**Which of the crystals of two elements reaches the wanted maximum zone-centre phonon frequency without LO shift?**

Which of 12 crystals of two elements has a maximum zone-centre phonon frequency without LO shift of 196 cm⁻¹, within 10 cm⁻¹? We calculate the maximum zone-centre phonon frequency without LO shift one candidate at a time with PBE in VASP. Earlier calculations give the mean nearest-neighbour distance for every candidate, as the following table shows.

| candidate | mean nearest-neighbour distance (Å) |
|---|---|
| ScF3 (ReO3 type) | 2.035 |
| Si3Ge5 (P3m1) | 2.427 |
| NbIr3 (Cu3Au type) | 2.773 |
| Ta2S5 (Cmmm) | 2.393 |
| ZrTe (WC type) | 2.930 |
| SiPb3 (P3m1) | 2.803 |
| BeF2 (fluorite) | 1.977 |
| In4Ni (Ccce) | 2.705 |
| Hf2Si (R-3m) | 2.604 |
| CdBi2 (P6/mmm) | 3.283 |
| Fe2Ru (Fmmm) | 2.477 |
| ZnF2 (P4_2/mnm) | 2.067 |

Earlier results for crystals of two elements suggest a rule of thumb. If the mean nearest-neighbour distance is larger, the maximum zone-centre phonon frequency without LO shift is mostly lower, and this steers the search.

1. Our first calculation, for Hf2Si, yields 378 cm⁻¹.
2. This is too high, so we move to a crystal with a larger mean nearest-neighbour distance: CdBi2, with 3.283 Å. It gives 77 cm⁻¹.
3. A straight line through the last two results puts the target at a mean nearest-neighbour distance of about 3.015 Å. Of the crystals left, ZrTe comes nearest, with 2.930 Å. It gives 199 cm⁻¹.

That makes this crystal the one we want, and we stop here.